## A target volume per atom among crystals of two elements

Using PET-OMat-S in UPET 0.3.1, we work through 13 crystals of two elements, one at a time, in search of a volume per atom of 29.681 Å³ within 1.000 Å³. The mean atomic mass of each candidate is already known and appears in the following table.

```
candidate     structure  mean atomic mass (u)
YTe           rock salt                108.25
BaCd          CsCl type                124.87
SnF2           fluorite                 52.24
CuRh2            I4/mcm                 89.79
BeCo          CsCl type                 33.97
La2O3             P-3m1                 65.16
CuBr        zinc blende                 71.72
Fe4Rh              R-3m                 65.26
Rb3Bi             Fm-3m                116.35
ZrIr3        Cu3Au type                166.97
HfO2               Pa-3                 70.16
In2Cu      antifluorite                 97.73
In3Cd          P6_3/mmc                114.22
```

For crystals of two elements, earlier results link a higher mean atomic mass to a mostly larger volume per atom, and the search relies on this link.

1. We calculate BaCd first and obtain 38.971 Å³.
2. Since the result is too high, the next candidate has a lower mean atomic mass. We choose In2Cu (97.73 u) and obtain 21.539 Å³.
3. A straight line through the last two results crosses the target at a mean atomic mass near 110.41 u. We therefore calculate YTe, whose mean atomic mass of 108.25 u is closest, and get 29.315 Å³.

The result matches the target within the tolerance, which identifies this crystal as the one sought.